Locating the biaxial strain in the (110) plane at which SiGe2 (I-4m2) reaches a set in-plane stress

At which biaxial strain in the (110) plane does the in-plane stress of SiGe2 (I-4m2) reach -2.53 GPa, within 0.20 GPa? We answer this with PET-MAD-S 1.6 calculations in UPET. Calculations can be done at -2, -1, +1 and +2 % only, which sets the resolution of the answer.

The search begins at +1 %, which gives 1.18 GPa. The value so far is too high. Since more stretching needs more tensile stress, the next run moves to -1 %. It gives -1.22 GPa. A linear estimate from the last two runs puts the target near -2.1 %. We run at -2 %, the closest available setting, and obtain -2.55 GPa. This is within the tolerance, so the search stops here.